This page records a search among 9 crystals that contain bromine for a bulk modulus of 18.9 GPa (tolerance 2.0 GPa). Each candidate was calculated individually with PET-MAD-S 1.6 as implemented in UPET. For each candidate, the mean nearest-neighbour distance has already been calculated. These values are collected below.

```
candidate     structure  mean nearest-neighbour distance (Å)
CsBr          rock salt                                3.657
Cs2SnBr3Cl3         R3m                                2.808
CaPdBr6             R-3                                2.549
Cs2NaBr3          P-3m1                                3.349
AlCuBrN      I2_12_12_1                                2.019
Rb2SI3Br3           R3m                                2.888
KHBr2            I4/mcm                                2.131
Mg2PBr             P3m1                                2.567
KSr2AsBr2         P-6m2                                3.206
```

Within crystals that contain bromine, the mean nearest-neighbour distance and the bulk modulus have mostly moved in opposite directions in earlier results, those with a larger mean nearest-neighbour distance having a lower bulk modulus. The next candidate is chosen accordingly.

For AlCuBrN, the first candidate, the calculated bulk modulus is 88.0 GPa.

The value lies above the target. Cs2NaBr3, whose mean nearest-neighbour distance is larger at 3.349 Å, is therefore calculated next and gives 14.8 GPa.

The last two results define a straight line. It reaches the target at a mean nearest-neighbour distance of about 3.275 Å. Among those left, KSr2AsBr2 is closest, at 3.206 Å, and gives 26.3 GPa.

With three runs completed, the search is closed without a result. The wanted crystal is expected to have a mean nearest-neighbour distance somewhere between 3.206 Å and 3.349 Å, according to the results and the rule followed throughout, and no untried candidate meets this condition. The closest value was 14.8 GPa, found for Cs2NaBr3.